## Which biaxial strain in the (0001) plane brings Ru (hcp) to the target Fermi velocity?

Here we search for the biaxial strain in the (0001) plane at which the Fermi velocity of Ru (hcp) equals 6.972 ×10⁵ m/s to within 0.010 ×10⁵ m/s, using PBE in ABINIT. All calculations start from structures relaxed with PBEsol. We can only run the calculation at -1, -0.5, 0, +0.5 and +1 %.

At 0 %, the first run gives 7.039 ×10⁵ m/s.

That is too high, and one run does not tell us which way to go, so we try a second run at -1 %. It gives 7.164 ×10⁵ m/s.

The linear estimate from the last two runs is about +0.54 %. The nearest setting we can use is +0.5 %, and it gives 6.979 ×10⁵ m/s.

This is close enough to the target of 6.972 ×10⁵ m/s, and the search ends after three runs.

Below is the full list of runs described so far, in the order in which they were made.

```
strain (%)	mean Fermi velocity (×10⁵ m/s)
0	7.039
-1	7.164
0.5	6.979
```